Target: an electron affinity of 4.055 eV, within 0.100 eV. Candidates: 11 films with (11-20) faces. Method: LDA in Quantum ESPRESSO 7.5, one calculation per candidate.

Earlier calculations already give the band gap of each candidate:

```
candidate         crystal structure             film  band gap (eV)
LiTaO3(11-20)                   R3c            5.1 Å          3.879
GaAlN2(11-20)                  P3m1            4.7 Å          1.621
SnC(11-20)                 wurtzite  3.5 Å, H-capped          3.631
In2SbP(11-20)                  P3m1            8.7 Å          1.054
Si2Ge5C(11-20)                 P3m1            9.4 Å          0.155
ZnSiAsP(11-20)                  R3m            3.8 Å          1.360
La2AlGaO6(11-20)                R-3            5.4 Å          3.290
ScAlO3(11-20)                   R3c            5.0 Å          4.012
NaCNO(11-20)                    R3m            6.9 Å          4.549
InBP2(11-20)                    R3m            7.2 Å          0.513
HgZnTe2(11-20)                  R3m            6.6 Å          1.027
```

Earlier results for films with (11-20) faces show that those with a larger band gap mostly have a smaller electron affinity, which helps guide the choice. Candidate one is InBP2(11-20), and it gives 4.700 eV. The result is above the target. Moving to a larger band gap, we try GaAlN2(11-20) (1.621 eV), which gives 4.089 eV. That matches 4.055 eV closely enough, so this crystal is the one.